**A crystal with a chosen maximum zone-centre phonon frequency without LO shift among crystals that contain copper**

Among 12 crystals that contain copper, one with a maximum zone-centre phonon frequency without LO shift of 242.02 cm⁻¹ is sought. The tolerance is 20.00 cm⁻¹. Candidates are calculated one after the other with MACE-MPA-0 in MACE 0.3.16. Each candidate already has a calculated mean nearest-neighbour distance. The values are as follows.

| candidate | structure | mean nearest-neighbour distance (Å) |
|---|---|---|
| Mn2In8NiCu | P422 | 2.7816 |
| CoCu2Ag | P6/mmm | 2.5399 |
| BaCuSnO4 | I4mm | 2.1267 |
| Al8Cu3Ru | C222 | 2.5469 |
| ZnCu2SiO4 | P-3m1 | 1.8712 |
| CoCuPd | P3m1 | 2.5628 |
| Co2CuP2I2 | F-43m | 2.3482 |
| NiCuRu | I4mm | 2.5379 |
| NiCu3Ag2Sn2 | Pm | 2.6933 |
| Al6CuIr | P-6m2 | 2.5058 |
| Ni3Cu4 | I4/mmm | 2.5107 |
| Cu4SeS3 | P3m1 | 2.2800 |

Earlier results cover crystals that contain copper. In them, a lower maximum zone-centre phonon frequency without LO shift usually accompanies a larger mean nearest-neighbour distance. That trend guides which candidate comes next.

First candidate: CoCu2Ag. The calculation gives 310.35 cm⁻¹.

Too high. The next pick is NiCu3Ag2Sn2, whose mean nearest-neighbour distance is larger, at 2.6933 Å. The result is 175.97 cm⁻¹.

Linear estimate: the target lies at a mean nearest-neighbour distance of about 2.6179 Å. Among those left, CoCuPd is closest, with 2.5628 Å. It gives 236.88 cm⁻¹.

This crystal is the one sought. The search ends.